For Sr3Ti2O7 (I4/mmm), which pressure gives a density of 5.35 g/cm³ within 0.01 g/cm³? Calculations with PBEsol in the unnamed code decide. Runs can be made only at -2, -1, 0, 0.7, 1.5, 3, 5 and 7.5 GPa.

At 0 GPa, the first run gives 5.12 g/cm³.

Result so far: too low. Known relation: pressure raises the density. Next setting accordingly: 1.5 GPa. Value: 5.17 g/cm³.

Estimate (straight line, last two runs): 6.90 GPa. Available setting closest to it: 7.5 GPa, with 5.35 g/cm³.

The result lies within the tolerance around the target 5.35 g/cm³. The search stops after three runs.